The question was at which strain along [100] under uniaxial stress the uniaxial stress of Ga2In3P5 (I-4m2) reaches 1.46 GPa, within 0.20 GPa. I answered it with GFN1-xTB calculations in tblite. Keep in mind that the calculations can only be done at -2.4, -1.2, +1.2 and +2.4 %.

First I tried +1.2 % and got 0.98 GPa. With the current value too low, and given that more stretching needs more tensile stress, the sensible next step was +2.4 %. It produced 1.93 GPa. Neither of the adjacent settings +1.2 % and +2.4 % gets within the tolerance, although 1.46 GPa lies between what they give. The best of them is +2.4 %, with 1.93 GPa. By linear interpolation the target would be reached at about +1.8 %, which is not one of the available settings.